Finding the right biaxial strain in the (100) plane for a chosen density in Zr3Ti2N5 (C2/m)

We want the biaxial strain in the (100) plane at which Zr3Ti2N5 (C2/m) has a density of 6.806 g/cm³, to within 0.020 g/cm³, and we find it with SevenNet-0 calculations in SevenNet. The choice is limited to the settings that can actually be calculated, namely -4.5, -3, -1.5 and 0 %.

We start at 0 % and get 6.437 g/cm³. Physics gives a clear hint here, since stretching a crystal usually lowers its density. As the value so far is too low, the next step is -1.5 %, which yields 6.554 g/cm³.

The linear estimate from the last two runs is about -4.7 %. The nearest setting to that is -4.5 %, and the run there gives 6.799 g/cm³. This is close enough to the target of 6.806 g/cm³, and the search stops.

Here is the full list of runs, set out in the order in which they were made.

```
strain (%)  density (g/cm³)
0                     6.437
-1.5                  6.554
-4.5                  6.799
```